The question is which of 10 crystals that contain silicon has a minimum direct gap of 2.68 eV, within 0.20 eV. I calculated candidates one at a time using PBEsol in GPAW with local orbitals. All structures come from an earlier relaxation with HSE06.

The candidates, with their known mean atomic mass:

```
candidate	mean atomic mass (u)
SiGeN2O (Cc)	28.95
ZnCuAgSiSe4 (I-4)	72.60
BeCdSi2As4 (I-4)	59.66
CdAg2SiSe2S2 (C2)	72.29
SiC (P3m1)	20.05
SiO2 (rutile)	20.03
FeSi (P2_13)	41.97
SiPb6O8 (F-43m)	93.29
SiGe6O8 (F-43m)	39.46
SiN2 (Pa-3)	18.70
```

Earlier results for crystals that contain silicon show that those with a higher mean atomic mass mostly have a smaller minimum direct gap. I used this to guide the choice.

I started with FeSi, which gives 0.17 eV.

Below the target, so I went to a lower mean atomic mass. SiN2 (18.70 u) gives 5.84 eV.

Drawing a straight line through the last two results points to a mean atomic mass near 31.67 u. I ran SiGeN2O, with 28.95 u, and got 3.94 eV.

The linear estimate from the last two points gives a mean atomic mass of about 35.75 u. Of the remaining crystals, SiGe6O8 comes closest at 39.46 u, with 2.60 eV.

That matches the target of 2.68 eV within the tolerance, so this crystal is the one, found after four runs.